At which share of Se replaced by S does the mean nearest-neighbour distance of GaCuSe2 (I-42d) come to 2.3070 Å, within 0.0040 Å? To answer this, r2SCAN calculations are run in the unnamed plane-wave code at several settings. The set of settings for which runs can be carried out is fixed to 0, 25, 50, 75 and 100 %.

At 100 %, the first calculation gives 2.2942 Å.
Because the first run was made at an extreme setting and came out too low, every remaining choice lies on one side of it. The workflow therefore moves to 50 %, and this run returns 2.3177 Å.
The last two results define a straight line that reaches the target at about 73 %. Since the closest setting available is 75 %, the next run uses it and gives 2.3042 Å.
This value matches 2.3070 Å within the tolerance, which ends the search.